Finding the biaxial strain in the (100) plane that gives TaSe5 (Cmcm) the in-plane stress we want

For TaSe5 (Cmcm), we look for the biaxial strain in the (100) plane that brings the in-plane stress to -0.69 GPa, within 0.07 GPa. Each run uses r2SCAN+D3(BJ) in the unnamed code. We can only run calculations at -1, -0.5, +0.5 and +1 %, so those are the settings we have to work with.

At -0.5 %, our first calculation gives -0.33 GPa.

Right now we are too high. Here the physics helps: more stretching needs more tensile stress. That points us to -1 %, which gives -0.71 GPa. Close enough: the result sits within the tolerance, so the search ends here.